# Finding the biaxial strain in the (001) plane that gives CdHgTeS (Pmm2) a chosen volume per atom

Our target is a volume per atom of 30.266 Å³ for CdHgTeS (Pmm2), within 0.020 Å³. We vary the biaxial strain in the (001) plane and calculate each setting with PET-MAD-S 1.6 in UPET 0.3.1. We restrict the search to -1, -0.5, 0, +0.5 and +1 %, since these are the only settings at which a run is possible.

We begin at +1 %, which gives 30.329 Å³.

The last value is too high, and stretching a crystal usually gives it more volume. So we step to +0.5 %, where the calculation returns 30.266 Å³.

We are now within the tolerance, so no further run is needed. The search takes two runs in total.